## Target estimated Vickers hardness in crystals that contain indium: a candidate search

An estimated Vickers hardness of 6.15 GPa, with a tolerance of 0.30 GPa, is to be found among 13 crystals that contain indium. Each candidate is calculated separately with MACE-MPA-0+D3(BJ) in MACE 0.3.16.

For each candidate, formation energy is already known from earlier calculations and is listed here:

| candidate | formation energy (eV/atom) |
|---|---|
| Ga2InSb2As (Cm) | -0.1140 |
| GaIn3Sb2As2 (P-4m2) | -0.1201 |
| Al3Ga2InAs2P4 (P1) | -0.4097 |
| Ga2InN3 (Imm2) | -0.4124 |
| In5SbAs2P2 (Imm2) | -0.1387 |
| AlGaInAs3 (P3m1) | -0.2838 |
| AlGa2In3N6 (P1) | -0.4782 |
| GaIn3As2P2 (P-4m2) | -0.2112 |
| Al2Ga2InP5 (Pm) | -0.4112 |
| Al2In2Sb3P (Pmm2) | -0.1155 |
| AlGa3In2N6 (Cm) | -0.5652 |
| In5Sb2As2P (Imm2) | -0.1106 |
| In3AsPN (Cm) | -0.0739 |

The choice was guided by a trend seen in earlier results for crystals that contain indium: a higher formation energy mostly comes with a lower estimated Vickers hardness.

A first calculation for In5SbAs2P2 yields 3.20 GPa. This is too low, so a crystal with a lower formation energy is taken next: AlGaInAs3, with a formation energy of -0.2838 eV/atom. It gives 4.14 GPa. Too low a value is obtained, so the search moves to a lower formation energy. Al3Ga2InAs2P4, at -0.4097 eV/atom, gives 6.04 GPa. This crystal is thus the one that was sought, found after three runs.